A target mean nearest-neighbour distance of 2.4930 Å for Cd2SO (P4/mmm), within 0.0030 Å, is approached by varying the biaxial strain in the (110) plane, with each run computed using PBEsol in the unnamed code. Calculations were restricted to -1, -0.5, 0, +0.5 and +1 %.

At 0 %, a value of 2.5007 Å is obtained. Because stretching a crystal usually moves its atoms apart and the current value was too high, -1 % was chosen for the next run, giving 2.4756 Å. From a straight line through the two most recent results, the target is expected at about -0.31 %. At -0.5 %, the nearest available setting, 2.4881 Å is obtained. No setting meets the tolerance. The neighbouring settings -0.5 % and 0 % give results either side of the target of 2.4930 Å, but neither lies close enough. The nearer is -0.5 %, with 2.4881 Å, and a straight line between the two results reaches 2.4930 Å at about -0.31 %.